Calculations with PET-OMat-S in UPET, done one candidate at a time, are used to find which of 9 films that contain scandium has a surface energy of 1.4 J/m² within 0.1 J/m². Below, the mean nearest-neighbour distance of each candidate is given as found in earlier calculations.

| candidate | crystal structure | film | mean nearest-neighbour distance (Å) |
|---|---|---|---|
| ScGe(001) | Cmcm | 5.6 Å | 2.6828 |
| ScCd3(0001) | P6_3/mmc | 9.6 Å | 3.0365 |
| Sc2GaN3(100) | Cmc2_1 | 5.4 Å | 2.0090 |
| Y2ScInN4(100) | I4/mmm | 4.8 Å | 2.2340 |
| MgScGe2(010) | Amm2 | 8.1 Å | 2.6799 |
| Sc3RuC4(100) | Immm | 4.9 Å | 1.8486 |
| Ba2ScAsC(11-20) | P-6m2 | 6.3 Å | 2.7294 |
| ScNbSi2(100) | Pmn2_1 | 7.4 Å | 2.5329 |
| Sc2Ge2Te4Se(010) | Cm | 8.6 Å | 2.7309 |

Among films that contain scandium, a larger mean nearest-neighbour distance has mostly gone with a lower surface energy in earlier results, and the search uses this to choose. MgScGe2(010) comes first. Its surface energy is 1.0 J/m². With the result too low, Y2ScInN4(100) is chosen for its smaller mean nearest-neighbour distance of 2.2340 Å. It returns 0.8 J/m². Contrary to the rule of thumb, Y2ScInN4(100) lands further from the target. Other factors besides mean nearest-neighbour distance play a part. With the result too low, Sc3RuC4(100) is chosen for its smaller mean nearest-neighbour distance of 1.8486 Å. It returns 1.6 J/m². Linear estimate: a mean nearest-neighbour distance near 1.9450 Å. The closest remaining candidate is Sc2GaN3(100), at 2.0090 Å, with a result of 1.4 J/m². That value meets the target of 1.4 J/m², so this crystal is the one looked for.